We searched 10 crystals of space group P4/mmm for one with a Debye temperature of 293.3 K, within 10.0 K, calculating the Debye temperature of each candidate in turn with SevenNet-l3i5 in SevenNet.

The table below gives the mean nearest-neighbour distance for each candidate, taken from calculations made earlier.

| candidate | mean nearest-neighbour distance (Å) |
|---|---|
| ZrTiSn2O6 | 2.17 |
| ScAlSb2 | 2.93 |
| MnFePt6 | 2.75 |
| HfCrN2 | 2.19 |
| ZrAl6W | 2.74 |
| CsLaSb2O7 | 2.15 |
| Ba2HfGeO6 | 2.17 |
| LaAl2BiO6 | 2.06 |
| Ca2TiVO6 | 2.09 |
| TiVN2 | 2.09 |

Earlier results for crystals of space group P4/mmm showed that those with a larger mean nearest-neighbour distance mostly had a lower Debye temperature, and this guided the choice of candidates.

The search began with Ba2HfGeO6. Its Debye temperature was calculated as 503.4 K.

Because the last result was too high, ZrAl6W, with a larger mean nearest-neighbour distance of 2.74 Å, was calculated next and gave 369.1 K.

The result was above the target, and we moved to a larger mean nearest-neighbour distance with ScAlSb2 (2.93 Å), which gave 203.2 K.

A linear estimate based on the last two results gave a mean nearest-neighbour distance of about 2.83 Å. MnFePt6, with 2.75 Å, came nearest of the candidates left and gave 296.3 K.

This crystal met the requirement, and no further candidates were checked.